Using VASP 6.6.1 with PBE, we change the biaxial strain in the (0001) plane for CuAgBr2 (P3m1) until its mean nearest-neighbour distance lies within 0.0007 Å of 2.5375 Å. The available settings are 0, +0.5, +1 and +1.5 %, and no others.

Starting point: 0 %, giving 2.5325 Å. The value so far is too low. Since stretching a crystal usually moves its atoms apart, the next setting is +0.5 %, which gives 2.5373 Å. That meets the target 2.5375 Å within the tolerance. Search complete after two runs.